Search over biaxial strain in the (10-10) plane for a target minimum direct gap of ScInS2 (P6_3/mmc)

It is to be determined at which biaxial strain in the (10-10) plane the minimum direct gap of ScInS2 (P6_3/mmc) is 1.35 eV, with a tolerance of 0.01 eV. LDA calculations in VASP are used for this. Relaxation of the crystal structures was carried out earlier with HSE06. The runs are limited to -1, -0.5, 0, +0.5 and +1 %, and no other settings can be calculated.

A first run was made at +0.5 %, giving 1.33 eV. As the value is too low and the direction could not yet be judged, a second run was carried out at -0.5 %. A value of 1.24 eV was obtained. Since the last step moved away from the target, a run on the other side, at +1 %, was made and gave 1.36 eV. As the target is reached within the tolerance, the search is stopped. Three runs were made in all.